Share of Se replaced by Te as a control on the density of states near the Fermi level of ZrTiSe4 (single layer)

The aim here is to find the share of Se replaced by Te at which ZrTiSe4 (single layer) attains a density of states near the Fermi level of 0.26 states/eV per atom, to within 0.01 states/eV per atom. The density of states near the Fermi level is computed with PBE in SIESTA 5.4.2. Calculations are available only at the following settings: 0, 25, 50, 75 and 100 %.

The first run, at 0 %, gives 0.19 states/eV per atom.

A value that is too low at the very end of the range leaves only one direction open. The search accordingly moves to 25 %, where the result is 0.26 states/eV per atom. This meets the target of 0.26 states/eV per atom within the tolerance, which concludes the search after two runs.